Here we have 12 crystals that contain gallium, and we look for one with a band gap of 1.370 eV, within 0.060 eV. The band gap is calculated for one candidate at a time with r2SCAN in GPAW. The crystal structures themselves come from an earlier relaxation with PBE+D3(BJ), a separate method. The mean atomic mass is already known for every candidate. Here it is:

```
candidate          mean atomic mass (u)
Ga2PBr (R3m)                         63
GaS (P-6m2)                          51
Ga8SeS7 (P3m1)                       54
GaS (R-3m)                           51
GaTe (R3m)                           99
GaS (R3m)                            51
GaInS2 (P-6m2)                       62
Ga6TeSe3S2 (P321)                    71
GaS (NiAs type)                      51
LiGaNCl (R3m)                        32
ScGaS3 (P3m1)                        42
GaSe (R3m)                           74
```

To choose well, we use what earlier results show for crystals that contain gallium, namely that a higher mean atomic mass mostly comes with a smaller band gap.

We start with GaS (R-3m). Its band gap comes out as 1.910 eV. We are above the target, which points to a higher mean atomic mass. The next candidate is Ga2PBr, with a mean atomic mass of 63 u, and it gives 1.411 eV. This crystal meets the target of 1.370 eV, so no more candidates need to be checked. In total the search took two runs.